The goal is a minimum direct gap of 2.59 eV, within 0.01 eV, for ScGaBi2O6 (R-3), and the setting we vary is the biaxial strain in the (0001) plane. All runs use PBEsol in Quantum ESPRESSO. The settings open to us are -3, -2, -1 and 0 %, and no runs are possible in between.

The first run, at -3 %, gives 2.53 eV. Since the extreme setting we began with gave a value that was too low, the search could only proceed in one direction. Running -2 % next gave 2.59 eV. That is close enough to the target of 2.59 eV, and no further runs are needed.